There are 10 crystals of space group P4/nmm that contain oxygen to choose from, and the one wanted has a band gap of 4.801 eV, to within 0.300 eV. Its band gap is found by calculations with HSE06 in VASP 6.6.1, done for one candidate after another. For the relaxation of the crystal structures, PBEsol was used, a different method from the one behind these values.

The table below lists the known mean atomic mass for each of the candidates.

| candidate | mean atomic mass (u) |
|---|---|
| CeBiS2O | 86 |
| CuBiSeO | 92 |
| Na2BH4ClO4 | 13 |
| PtSO | 81 |
| RbNaO | 41 |
| TaVO5 | 45 |
| Na2InH4ClO4 | 22 |
| NbPO5 | 29 |
| Li2TiGeO5 | 24 |
| Na2AlH4ClO4 | 15 |

Earlier results for crystals of space group P4/nmm that contain oxygen show that those with a higher mean atomic mass mostly have a lower value of the band gap. This was used to guide the choice of candidates. Na2BH4ClO4 is calculated first, with a result of 6.692 eV. The value is too high. The next choice is therefore NbPO5, which has a higher mean atomic mass of 29 u, and its result is 4.895 eV. The result is within the tolerance, which means this crystal is the answer, found after two runs.